At which biaxial strain in the (001) plane does the longitudinal speed of sound of ScAlN2 (P4/nmm) come to 9.851 km/s, within 0.030 km/s? Calculations with PBEsol in Quantum ESPRESSO answer this. You may choose from 0, +0.8, +1.6 and +2.4 %, and no other settings are possible.

The search begins at 0 %, which gives 10.401 km/s. Since the starting setting was an extreme one and its result came out too high, the search can only move in one direction. Trying +0.8 % gives 10.238 km/s. The last two runs, joined by a straight line, point to about +2.70 %. At +2.4 %, the nearest setting available, the result is 9.854 km/s. That is close enough to 9.851 km/s to lie within the tolerance, so the search stops after three runs.

The table below lists every run described above, in the order in which they were made.

```
strain (%)  longitudinal speed of sound (km/s)
0                                       10.401
0.8                                     10.238
2.4                                      9.854
```